For ZnO (wurtzite), the strain along [1-100] under uniaxial stress is varied until the transverse strain is 0.8 % within 0.1 %. All runs use LDA in the unnamed plane-wave code. The settings open to calculation are -2, -1, +1 and +2 %, and no others.

First run at -1 %: 0.4 %.

The current value is too low. It is known that a crystal that is stretched in one direction usually shrinks across it. The next setting is therefore -2 %, giving 0.7 %.

This is within the tolerance. The search is complete after two runs.